## Pressure and the minimum direct gap of Sr2HfSnO6 (P4/mmm)

This section asks one question. What pressure gives Sr2HfSnO6 (P4/mmm) a minimum direct gap of 4.12 eV, within 0.04 eV? Runs with LDA in Quantum ESPRESSO settle it. The available settings are 0, 3, 6, 9 and 12 GPa. No others can be used.

First, a run at 0 GPa. It gives 3.94 eV. The search started from an extreme setting. That run gave a value that was too low. All remaining settings therefore lie on one side. The next choice was 6 GPa, which gave 4.31 eV. A straight line through the last two runs reaches the target at about 2.9 GPa. The nearest available setting is 3 GPa. It gives 4.13 eV. This meets the target of 4.12 eV within the tolerance. The search ends after three runs.